# Pressure as a means of setting the Fermi velocity of TiWN2 (R-3m)

The aim here is to find the pressure for which TiWN2 (R-3m) has a Fermi velocity of 5.900 ×10⁵ m/s, within 0.006 ×10⁵ m/s, using PBE calculations in VASP. Runs are limited to 0, 1.5, 3 and 4.5 GPa, and no intermediate settings are available.

At 0 GPa, the starting point, the result is 5.829 ×10⁵ m/s. At the extreme setting used first, the value was too low. Settings on one side are therefore the only ones left, and 3 GPa was tried next. It gave 5.889 ×10⁵ m/s. The last step went the right way but not far enough, so the next run is at 4.5 GPa, further on. It gives 5.920 ×10⁵ m/s. Between the neighbouring settings 3 GPa and 4.5 GPa the result passes the target of 5.900 ×10⁵ m/s, but neither of them falls within the tolerance. Of the two, 3 GPa comes closest, with 5.889 ×10⁵ m/s. Interpolating linearly, the target would be reached at about 3.5 GPa.